Finding a crystal with a set mean nearest-neighbour distance among crystals of the NiAs type

Using MACE-MPA-0 in MACE, I calculate the mean nearest-neighbour distance of one candidate at a time, looking among 11 crystals of the NiAs type for a value of 2.175 Å within 0.030 Å.

Each candidate's mean atomic mass is known in advance. The table gives it.

| candidate | mean atomic mass (u) |
|---|---|
| MoN | 55 |
| PdTe | 117 |
| WN | 99 |
| NiPd | 83 |
| PbTe | 167 |
| PbO | 112 |
| CrN | 33 |
| ZrTe | 109 |
| ZnS | 49 |
| MnPd | 81 |
| CdSe | 96 |

Guide for the choice: in earlier results for crystals of the NiAs type, crystals with a higher mean atomic mass have mostly had a larger mean nearest-neighbour distance.

My first run is for PbO. The mean nearest-neighbour distance is 2.630 Å.

Above the target, so the next candidate should have a lower mean atomic mass. MoN, at 55 u, gives 2.174 Å.

At 2.174 Å, MoN meets the target of 2.175 Å, after two runs.